# Target linear thermal expansion coefficient at 300 K among crystals that contain platinum

To identify which of 8 crystals that contain platinum has a linear thermal expansion coefficient at 300 K of 10.0 ×10⁻⁶/K, within 0.2 ×10⁻⁶/K, candidates are calculated singly with PBEsol in VASP. The table lists the Debye temperature of the candidates, as obtained in earlier calculations.

| candidate | elastic Debye temperature (K) |
|---|---|
| TaPt (P4/mmm) | 340.4 |
| AlPt5P (P4/mmm) | 309.5 |
| ZnPt6Sn (Fm-3m) | 280.3 |
| BaPt2 (cubic Laves) | 227.0 |
| HfPt (Cmcm) | 242.9 |
| ZrPtSi (Pnma) | 419.3 |
| LiIn2Pt (Heusler) | 238.4 |
| YPtBi (half-Heusler) | 231.6 |

Earlier results for crystals that contain platinum show that a higher Debye temperature mostly comes with a smaller linear thermal expansion coefficient at 300 K. This trend guides the choice of candidates.

1. Candidate 1 is BaPt2, and the result is 11.2 ×10⁻⁶/K.
2. The value lies above the target, so HfPt, whose Debye temperature is higher at 242.9 K, is calculated next. It gives 7.4 ×10⁻⁶/K.
3. A straight line through the last two results puts the target at a Debye temperature of about 232.0 K. Of the remaining candidates, YPtBi comes nearest (231.6 K) and gives 9.9 ×10⁻⁶/K.

This lies inside the tolerance, which identifies this crystal as the one sought.